Tuning the density of B2SbAs (P-4m2) by share of As replaced by P

At what share of As replaced by P is the density of B2SbAs (P-4m2) equal to 5.25 g/cm³, within 0.04 g/cm³? MACE-MPA-0 calculations in MACE give the answer. The search is limited to 0, 25, 50, 75 and 100 %, as runs at other settings are not possible.

Starting at 100 % gives 4.85 g/cm³. Starting at the extreme setting left a value that is too low. Every remaining setting lies on one side. The next run uses 75 % and gives 5.06 g/cm³. A linear estimate from the last two runs puts the target near 52 %. The closest setting, 50 %, gives 5.27 g/cm³. That result is close enough to 5.25 g/cm³. The search stops after three runs.